## Finding the strain along [0001] under uniaxial stress that gives FeNi2Pd (R3m) a target density

For FeNi2Pd (R3m), find the strain along [0001] under uniaxial stress that gives a density of 9.52 g/cm³, to within 0.01 g/cm³. You compute each setting with EAM in LAMMPS. You can run the calculation only at -3, -2, -1 and 0 %.

You start at 0 % and obtain 9.48 g/cm³.

The current value is too low. From physics we know that stretching a crystal usually lowers its density, so −2 % is the sensible next choice. It yields 9.56 g/cm³.

The last two runs, joined by a straight line, suggest about −1.0 %. The closest available choice is −1 %, and it yields 9.52 g/cm³.

That meets the target within the tolerance. The search ends here, after three runs.